## The maximum lasting d-shell moment of crystals that contain tin: a search for a target value

Our question: which of 11 crystals that contain tin has a maximum lasting d-shell moment of 1.01 μB, within 0.02 μB? We calculate the maximum lasting d-shell moment for one candidate at a time, with PBEsol+DMFT in w2dynamics 1.1.5 on the bands of Quantum ESPRESSO 7.5. The structures used here were not relaxed with the same method. They had been relaxed with r2SCAN first. The DMFT results are for the paramagnetic state at 600 K.

Each candidate's maximum instantaneous d-shell moment is known from earlier calculations. The table lists them.

| candidate | max. instantaneous moment of a d shell (μB) |
|---|---|
| Pd3Sn (Cu3Au type) | 0.67 |
| Ba3Nb2SnO9 (P-3m1) | 1.50 |
| VSnO4 (Cmmm) | 1.54 |
| Zr6NiSn2 (P-62m) | 1.07 |
| Ni4Sn2BiSb (I4/mmm) | 0.96 |
| CuAuPdSn2 (P3m1) | 0.68 |
| TiZn2SnO6 (R3) | 1.16 |
| Ni2CuSn3 (R-3c) | 0.97 |
| Pd3Sn7 (Im-3m) | 0.72 |
| NiCu2Sn (Amm2) | 0.95 |
| Pd3Sn (I4/mmm) | 0.68 |

In earlier results for crystals that contain tin, maximum instantaneous d-shell moment and maximum lasting d-shell moment mostly rise together. So we pick candidates by their maximum instantaneous d-shell moment. The first candidate is CuAuPdSn2. Its maximum lasting d-shell moment comes out at 0.01 μB. With the result below the target, the search moved to VSnO4, whose maximum instantaneous d-shell moment is larger at 1.54 μB, and obtained 1.01 μB. We have found the crystal we were looking for. The search is over.